The goal is to find the strain along [11-20] under uniaxial stress that gives ZrSe2 (CdI2 type) a density of 5.817 g/cm³, within 0.009 g/cm³. Calculations with PBE+D3(BJ) in GPAW are used for this. Results can be computed for -4.5, -3, -1.5 and 0 %, but not for any other setting.

The first run, at 0 %, gives 5.696 g/cm³. So far the result is too low. Since stretching a crystal usually lowers its density, the next setting should be -1.5 %. The run with -1.5 % gives 5.758 g/cm³. A linear estimate from the last two runs puts the target near -2.9 %. The closest setting I can use is -3 %. The result there is 5.815 g/cm³. The target of 5.817 g/cm³ is met within the tolerance. The search took three runs.

All runs are collected in the following table. They appear in the order in which they were done.

| strain (%) | density (g/cm³) |
|---|---|
| 0 | 5.696 |
| -1.5 | 5.758 |
| -3 | 5.815 |